Question for this entry: which of the 10 crystals that contain copper reaches a minimum direct gap of 1.64 eV (within 0.10 eV)? Each candidate gets its own PBE0 calculation in the unnamed plane-wave code. Geometries: relaxed earlier with PBEsol, then kept fixed for these calculations.

I list the known mean atomic mass of every candidate here:

| candidate | structure | mean atomic mass (u) |
|---|---|---|
| Li2Cu2TeO6 | C2/m | 33.14 |
| Cu2Se | Pn-3m | 68.69 |
| TiZnCu2S4 | I-42m | 46.07 |
| GaInCu2Se4 | I-4 | 78.44 |
| Li2Cu2NCl | Immm | 31.74 |
| Li4CuAuSb2 | R3m | 66.47 |
| AlCuO2 | P6_3/mmc | 30.63 |
| TiZnCu2S4 | Pmn2_1 | 46.07 |
| TiZnCu2S4 | I-4 | 46.07 |
| NaLiCu2Se2 | Immm | 52.49 |

For crystals that contain copper, earlier results suggest that when the mean atomic mass is higher, the minimum direct gap is mostly smaller. That guides my next pick.

The first candidate is AlCuO2, and its minimum direct gap comes out as 4.76 eV.

Too high. I moved to GaInCu2Se4, whose mean atomic mass is higher (78.44 u), and got 1.69 eV.

Close enough to 1.64 eV. This is the one.